**Screening films that contain arsenic for a target electron affinity**

Which of 10 films that contain arsenic has an electron affinity of 3.682 eV, within 0.020 eV? We calculate the electron affinity for one candidate at a time with PBE in Quantum ESPRESSO.

Earlier calculations provide the band gap for all candidates, as listed here.

| candidate | crystal structure | film | band gap (eV) |
|---|---|---|---|
| LaAsO3(001) | P2_1/m | 18.2 Å | 2.67 |
| Ga3Sb2As(110) | – | 13 Å, As at the surface | 0.40 |
| Al2GaAs2N(100) | Imm2 | 3.8 Å | 2.15 |
| Ga2AsP(11-20) | P3m1 | 4.0 Å | 1.89 |
| In5SbAsP3(11-20) | R3m | 4.3 Å | 1.58 |
| Ga4As3P(11-20) | R3m | 8.0 Å | 1.13 |
| In2SbAs(11-20) | P3m1 | 9.1 Å | 0.87 |
| In2AsP(11-20) | R3m | 4.3 Å | 1.67 |
| GaIn4Sb3As2(11-20) | R3m | 9.0 Å | 0.66 |
| LiCdAs(110) | half-Heusler | 11.2 Å | 0.36 |

The search relies on a rule for films that contain arsenic. From earlier results, those with a larger band gap mostly show a smaller electron affinity.

1. The first candidate is GaIn4Sb3As2(11-20). Its electron affinity comes out as 4.032 eV.
2. Above the target, so we move to a larger band gap. Ga4As3P(11-20) has 1.13 eV and gives 3.919 eV.
3. A straight line through the last two results puts the target at a band gap of about 2.12 eV. Among those left, Al2GaAs2N(100) comes nearest (2.15 eV). It gives 3.506 eV.
4. By a straight line through the last two points, the target lies at a band gap near 1.72 eV. We pick In2AsP(11-20), with 1.67 eV. It gives 3.573 eV.
5. The result is below the target. Next is In5SbAsP3(11-20), whose band gap is smaller, at 1.58 eV. It gives 3.620 eV.

No crystal was found. The band gap of the wanted crystal is expected to lie between 1.13 eV and 1.58 eV, given the results and the rule that guided the search. None of the remaining candidates falls there. The nearest value came from In5SbAsP3(11-20): 3.620 eV. The search used five runs in total.